At which biaxial strain in the (001) plane does the band gap of MgSn5O6 (P4mm) reach 0.9 eV, within 0.1 eV? Calculations with r2SCAN+D3(BJ) in VASP answer this question. Calculations can only be run at -2, -1, 0, +1 and +2 %.

Starting at 0 %, the calculation yields 0.6 eV. Too low so far. A single run cannot show the direction, so the next run is at +2 %, which gives 0.9 eV. Since the result falls within the tolerance of the target, the search ends.